The question here is at which biaxial strain in the (0001) plane the density of NaAlO2 (R-3m) reaches 3.626 g/cm³, within 0.010 g/cm³. We answer it with PBE+D3 calculations in SIESTA. Only the following settings are available for runs: -2.4, -1.2, 0, +1.2 and +2.4 %.

The first run, at +1.2 %, gives 3.508 g/cm³. We know that stretching a crystal usually lowers its density. With the current value too low, the workflow steps to -1.2 % and obtains 3.655 g/cm³. The target lies between the results at -1.2 % and +1.2 %, so we try 0 %, which sits between them. It gives 3.580 g/cm³. This search finishes without a setting inside the tolerance. The target of 3.626 g/cm³ sits between the results of the neighbouring settings -1.2 % and 0 %. The better of the two is -1.2 %, giving 3.655 g/cm³, and a straight line between them meets the target at roughly -0.7 %.